# Screening crystals that contain cobalt by density

The question was which of 10 crystals that contain cobalt has a density of 12.52 g/cm³, to within 0.20 g/cm³. I calculated the density for one candidate at a time with MACE-MPA-0 in MACE 0.3.16.

The mean atomic mass of each candidate, which was already available, is shown in the table that follows.

```json
[
  {"candidate": "Mn2Fe3Co3", "structure": "Pmma", "mean atomic mass (u)": 56.8},
  {"candidate": "Co2Pt2SiGe", "structure": "P-6m2", "mean atomic mass (u)": 101.5},
  {"candidate": "FeCo", "structure": "P2_1/m", "mean atomic mass (u)": 57.4},
  {"candidate": "Hf3CoRu2B3", "structure": "Amm2", "mean atomic mass (u)": 92.1},
  {"candidate": "CoIr2Si6", "structure": "P-3m1", "mean atomic mass (u)": 68.0},
  {"candidate": "Al6Co2NiCuPt2", "structure": "Pmm2", "mean atomic mass (u)": 66.0},
  {"candidate": "AlCo2Cu", "structure": "C2/c", "mean atomic mass (u)": 52.1},
  {"candidate": "Mn4Co4CN", "structure": "P4/mmm", "mean atomic mass (u)": 48.2},
  {"candidate": "Al10Co3PtRh", "structure": "Pm", "mean atomic mass (u)": 49.6},
  {"candidate": "AlCo3", "structure": "Pmmn", "mean atomic mass (u)": 50.9}
]
```

Past results for crystals that contain cobalt show the mean atomic mass and density rising together for the most part, with a higher mean atomic mass generally meaning a higher density. That shaped the order of the search. The first candidate was Hf3CoRu2B3, with a density of 12.06 g/cm³. Too low, so I moved to a crystal with a higher mean atomic mass, namely Co2Pt2SiGe (101.5 u), which gave 12.53 g/cm³. So the answer is Co2Pt2SiGe, at 12.53 g/cm³, found in two runs.